The aim was to find the strain along [001] under uniaxial stress at which the density of NbW2MoS8 (Imm2) reached 6.559 g/cm³ within 0.010 g/cm³. This was determined from PBE+D3(BJ) calculations in VASP. The grid of settings comprised -4.5, -3, -1.5 and 0 % only.

At 0 %, the initial calculation yielded 6.401 g/cm³.

Because stretching a crystal usually lowers its density, and the result up to that point was too low, -1.5 % was chosen next. It gave 6.465 g/cm³.

A straight line through the last two runs reached the target at about -3.7 %. The nearest available setting was -3 %, which gave 6.528 g/cm³.

The last step had moved in the right direction but not far enough, so the next run was made further on, at -4.5 %. It gave 6.589 g/cm³.

Although the target of 6.559 g/cm³ fell between the results of the adjacent settings -4.5 % and -3 %, neither was within the tolerance. The nearest result was 6.589 g/cm³, obtained with -4.5 %. Interpolating linearly gave an estimate of about -3.8 % for the target.